The target is a formation energy of −0.46 eV/atom ± 0.01 eV/atom. Among 10 crystals of space group Imm2 that contain phosphorus, candidates are calculated one by one using PET-OMAD-S+D3(BJ) (UPET). The volume per atom of the candidates, known from previous calculations, is listed below.

| candidate | volume per atom (Å³) |
|---|---|
| Ga3SbAsP | 22.829 |
| Al3AsP2 | 20.675 |
| Al2In5As6P | 25.425 |
| Al3SbAsP | 23.231 |
| Al3In2P5 | 21.691 |
| In3AsP2 | 25.539 |
| In3As2P | 26.432 |
| Al6GaAs6P | 21.866 |
| In5As2P3 | 25.715 |
| GaIn2AsP2 | 23.710 |

Earlier results for crystals of space group Imm2 that contain phosphorus show that a larger volume per atom mostly accompanies a higher formation energy. This trend guides the choice of candidates.

Initial candidate: In3As2P, with −0.13 eV/atom. Since the result is too high, the next candidate has a smaller volume per atom. Al3AsP2, with 20.675 Å³, gives −0.46 eV/atom. The target of −0.46 eV/atom is met by Al3AsP2, with −0.46 eV/atom, after two runs in total.